**Ni2Pt4Ge3 (Amm2): tuning the transverse strain through the strain along [001] under uniaxial stress**

The target is a transverse strain of 0.534 % for Ni2Pt4Ge3 (Amm2), with a tolerance of 0.050 %. The setting to be varied is the strain along [001] under uniaxial stress. All runs use PBEsol in GPAW. Runs are possible at -1, -0.5, +0.5 and +1 %, and at no other setting.

A first calculation at +0.5 % yields -0.244 %. The current value is too low. We recall that a crystal that is stretched in one direction usually shrinks across it. This points to -0.5 % as the next setting, and the calculation gives 0.271 %.

A straight line through the two latest results suggests about -1.01 %. Since -1 % is the nearest setting, we run there. It gives 0.548 %. This is within the tolerance. No further run is needed.

The table gives every run from the steps above. Rows follow the order of calculation.

```
strain (%)	transverse strain (%)
0.5	-0.244
-0.5	0.271
-1	0.548
```